There are 12 crystals that contain oxygen to choose from, and the target is a shear modulus of 10.4 GPa, within 2.0 GPa. Each candidate gets its own AM05 calculation in SIESTA 5.4.2. Each candidate's formation energy has been calculated before, and the values are listed below.

```
candidate,structure,formation energy (eV/atom)
Cu3AgO2,R-3m,-0.259
BaTiO3,R3m,-3.264
Ba6GeSnO2,Fm-3m,-1.493
Bi2SeO2,I4/mmm,-0.981
La2O3,P-3m1,-3.450
SiO2,rutile,-2.755
SrCaO2,R-3m,-2.941
AlIn2Cu3O6,C2/m,-1.327
Mg2SiSnO6,Cm,-2.242
Ga2CdO4,I-4,-1.568
Rb3K3Ag2O2,P-4m2,-0.559
TiSnO3,P4mm,-2.335
```

A useful pattern holds for crystals that contain oxygen in earlier results: a higher formation energy mostly comes with a lower shear modulus.

The first candidate is Bi2SeO2, and its shear modulus comes out as 35.5 GPa.

Since the value is above the target, Rb3K3Ag2O2 follows, its formation energy of -0.559 eV/atom being higher. It returns 11.1 GPa.

This crystal fits, and the search ends here.